The question here is which biaxial strain in the (0001) plane brings the mean nearest-neighbour distance of SiGe2Sn (R3m) to 2.5032 Å, within 0.0010 Å. I ran PBE in GPAW 26.7.0 to find it. The available runs cover 0, +1, +2 and +3 % and nothing in between.

Starting at 0 %, I obtain 2.4935 Å. At this point the value was too low, and it is known that stretching a crystal usually moves its atoms apart. Following that, I tried +1 %, which gave 2.5032 Å. This lies close enough to the target of 2.5032 Å, and I stopped after two runs.